**A target minimum direct gap sought within crystals that contain ruthenium**

The aim is to identify, among 10 crystals that contain ruthenium, one whose minimum direct gap equals 3.6 eV within 0.1 eV. Each candidate is calculated separately in VASP using G0W0@PBE. The calculations start from structures that had already been relaxed at the PBEsol level.

For all candidates, the mean atomic mass is available in advance, as shown below.

```
candidate	structure	mean atomic mass (u)
NbRuSb	half-Heusler	105
Sr2RuH6	Fm-3m	31
Ca2RuH6	Fm-3m	21
Fe3RuC4	R3	40
TiRuTe	half-Heusler	92
RuSO	Pmn2_1	50
RuTeSe	Pmn2_1	103
Mg2RuH6	Fm-3m	17
RuP2	Pnnm	54
Ba2RuH6	Fm-3m	42
```

Earlier results for crystals that contain ruthenium show that those with a higher mean atomic mass mostly have a smaller minimum direct gap. This trend guides the choice of the next candidate. The initial calculation, for Mg2RuH6, returns 4.3 eV. With the value too high, Sr2RuH6 is chosen next for its higher mean atomic mass of 31 u. The calculation returns 3.6 eV. The result is within the tolerance, and the search ends with this crystal.